Candidates are taken from 13 crystals that contain strontium and calculated one by one with UPET at the PET-OMat-S+D3(BJ) level, until one has a mean nearest-neighbour distance within 0.05 Å of 3.30 Å.

Each candidate is listed with its known mean atomic mass.

```
candidate              mean atomic mass (u)
CsSrCl3 (P1)                           65.4
SrSe (rock salt)                       83.3
SrAl2S4 (Cccm)                         38.5
SrMgSe2 (R-3m)                         67.5
BaSr3S6 (Imm2)                         59.3
SrMg2P2 (P-3m1)                        39.6
SrH4O3 (Pmc2_1)                        17.5
SrS (rock salt)                        59.8
Cs5Sr2BiSb2 (I4mm)                    129.2
SrTe (rock salt)                      107.6
BaSrTi2O6 (R3m)                        41.7
SrSe (CsCl type)                       83.3
Ba3SrNb2O9 (P6_3/mmc)                  55.3
```

The choice of the next candidate follows a trend seen in earlier results for crystals that contain strontium: a higher mean atomic mass mostly comes with a larger mean nearest-neighbour distance.

Candidate 1: BaSrTi2O6, result 2.06 Å. The value is too low. SrTe, whose mean atomic mass is higher at 107.6 u, is calculated next and gives 3.31 Å. The crystal sought has been found, after two runs.